A search was undertaken among 13 crystals of space group I-4 that contain nitrogen for a density of 9.329 g/cm³, within 0.100 g/cm³. Candidates are treated individually, with PBE in GPAW 26.7.0.

The mean atomic mass of each candidate is already known and is listed in the following table.

| candidate | mean atomic mass (u) |
|---|---|
| Ge5SnN8 | 42.42 |
| HfGe5N8 | 46.69 |
| Si4GePbN8 | 36.02 |
| TiSi4GeN8 | 24.64 |
| ZrSi4GeN8 | 27.73 |
| Mg2SiGeN4 | 25.67 |
| SiC5N8 | 14.30 |
| HfSi4GeN8 | 33.97 |
| Hf5SiN8 | 73.76 |
| SiGe5N8 | 35.95 |
| SiGe4SnN8 | 39.24 |
| ScAl2InN4 | 33.72 |
| MgSi2GeN4 | 26.14 |

Earlier results for crystals of space group I-4 that contain nitrogen show that those with a higher mean atomic mass mostly have a higher density, and this guides the choice of candidates.

The first candidate is ZrSi4GeN8, whose density comes out as 4.173 g/cm³. Since the value falls short of the target, the next candidate was chosen with a higher mean atomic mass. This is Hf5SiN8, at 73.76 u, and the result was 9.276 g/cm³. This crystal meets the requirement, and the search is accordingly closed.